We look for the pressure that gives LiTi2AlO6 (Pmm2) a density of 3.1 g/cm³, within 0.1 g/cm³, using PBE calculations in Quantum ESPRESSO. Runs can only be set up at the following settings: 0, 3, 6 and 9 GPa.

At 0 GPa, the first run gives 2.8 g/cm³. So far the result is too low, and it is known that pressure raises the density. The search therefore continues with 3 GPa and obtains 3.1 g/cm³. Since this is within the tolerance, no further runs are needed. In total the search took two runs.